Using PBEsol in the unnamed plane-wave code, I searched for the thickness of a film with (10-10) faces at which MoN (P6_3/mmc) has a work function of 4.87 eV, with a tolerance of 0.02 eV. Because the available runs cover just 4.9, 7.4, 9.8 and 12.3 Å, the question can only be answered to the resolution of these settings.

At 9.8 Å, the first calculation gives 4.83 eV.

Since this is too low and a single run gives no direction, a second run followed at 7.4 Å, giving 4.80 eV.

The value moved away from the target, so 12.3 Å, on the opposite side, was tried next and gives 4.87 eV.

This is within the tolerance, so the search ended here.

All the calculations mentioned so far are collected in the table below, in chronological order.

```
thickness (Å)  work function (eV)
9.8                          4.83
7.4                          4.80
12.3                         4.87
```